We used the chgnet package with CHGNet 0.3.0 to work out which biaxial strain in the (001) plane gave SnSiO4 (Cmmm) a minimum optical phonon frequency of 118 cm⁻¹, allowing 2 cm⁻¹ either way. Only the settings 0, +1, +2 and +3 % are admissible for the calculations.

The first run, at +1 %, gave 123 cm⁻¹.

That was too high, and from one run we could not tell which way to move, so we ran a second one at +3 %. It gave 150 cm⁻¹.

That step went the wrong way, so we crossed to the other side and ran at 0 %. It gave 118 cm⁻¹.

That fell inside the tolerance, and we were done after three runs.